Calculations with PBE+D3(BJ) in VASP determine the pressure at which WMoO4 (Cm) has a volume per atom of 11.29 Å³, to within 0.03 Å³. Runs are available only at 0, 1, 2, 3 and 4 GPa.

Run 1 at 0 GPa yields 11.47 Å³. The value is too high. Since pressure lowers the volume per atom, the next setting is 2 GPa, which gives 11.12 Å³. The last two runs, joined by a straight line, put the target near 1.0 GPa. The run at 1 GPa, the closest setting available, gives 11.27 Å³. The result lies within tolerance. Total: three runs.